# Matching a target minimum direct gap in Ba2ZrPbO6 (Fm-3m) through the biaxial strain in the (111) plane

Which biaxial strain in the (111) plane brings the minimum direct gap of Ba2ZrPbO6 (Fm-3m) to 2.727 eV, give or take 0.020 eV? The calculations below, done with r2SCAN in GPAW, settle it. Settings other than -1.5, -0.75, 0, +0.75 and +1.5 % could not be run, so only those values are covered.

A first run at 0 % yields 2.834 eV. Since the value is too high and a single point gives no direction, I tried -1.5 % next, which gives 3.024 eV. The last two results, joined by a straight line, hit the target at roughly +0.84 %. So next is +0.75 %, giving 2.728 eV. Close enough: the result is within tolerance, and three runs were needed in total.